Matching a wanted surface energy within films that contain gallium

We seek a crystal among 15 films that contain gallium with a surface energy of 1.370 J/m², within 0.080 J/m². The surface energy is computed for one candidate at a time. The calculations use r2SCAN+D4 in the unnamed code.

From earlier calculations we have the following mean nearest-neighbour distances.

| candidate | crystal structure | film | mean nearest-neighbour distance (Å) |
|---|---|---|---|
| GaAlP2(11-20) | P3m1 | 11.7 Å | 2.3274 |
| AlGaIn2P4(010) | Cm | 10.0 Å | 2.3903 |
| AlGaAsP(010) | Cm | 17.7 Å | 2.3687 |
| Li3Al2GaO6(010) | C2/m | 4.3 Å | 1.8522 |
| Ga2O3(11-20) | R-3 | 7.6 Å | 1.8351 |
| Ga5AsP3N(100) | Imm2 | 5.6 Å | 2.2237 |
| Ga3AlN4(010) | C2/m | 6.0 Å | 1.9320 |
| Al2Ga2SiO8(001) | C2/m | 22.4 Å | 1.7714 |
| GaCuO2(11-20) | R-3m | 7.4 Å | 1.8554 |
| GaSb(110) | zinc blende | 4.4 Å | 2.6025 |
| Th2Ga(101) | I4/mcm | 9.1 Å | 3.0441 |
| AgGaS2(110) | I-42d | 14.0 Å | 2.3131 |
| Ga2AgAsSe2(100) | I-4m2 | 8.0 Å | 2.4256 |
| Zn2GaNO2(100) | Cmc2_1 | 4.8 Å | 1.8949 |
| Ga2PN(11-20) | P3m1 | 7.0 Å | 1.9933 |

For films that contain gallium, mean nearest-neighbour distances and surface energies mostly move in opposite directions in earlier results. So a larger mean nearest-neighbour distance points to a lower surface energy. The choice follows this rule. We start with AgGaS2(110). The result is 0.588 J/m². The value falls short of the target. We pick a smaller mean nearest-neighbour distance. GaCuO2(11-20) has 1.8554 Å and yields 1.422 J/m². That is the crystal we wanted. The search took two runs.